A crystal with a shear modulus of 21 GPa within 1 GPa is sought among 11 crystals that contain cadmium. The calculations, performed one candidate at a time, employ SevenNet-0 in SevenNet. The following table gives the formation energy of the candidates, taken from previous calculations.

```
candidate,structure,formation energy (eV/atom)
Mg2ZnCd2O5,Cm,-1.75
CdSiP2,I-42d,-0.23
Mg4CdS5,R3m,-1.26
Sc3Cd2AgSn3,Amm2,-0.43
Zn3CdO4,P-43m,-1.34
MgZn2CdS4,Cm,-0.90
CdSi2SnO6,C2/c,-2.15
MnCdSe2,I4_1/amd,-0.43
MgZn2Cd2O5,Cm,-1.52
Cd2AsBr,P3m1,-0.40
CdPbSe2,R-3m,-0.52
```

Within crystals that contain cadmium, a higher formation energy has mostly been found together with a lower shear modulus in previous results, and this observation informs which candidate is examined next. The initial candidate, MgZn2Cd2O5, returns a shear modulus of 31 GPa. The value lies above the target. The next candidate, MgZn2CdS4, has a higher formation energy of -0.90 eV/atom and gives 23 GPa. The linear estimate based on the preceding two results gives a formation energy of roughly -0.74 eV/atom. We therefore calculate CdPbSe2 (-0.52 eV/atom), the closest remaining candidate, and obtain 20 GPa. This identifies the crystal sought, and no further candidates need to be examined.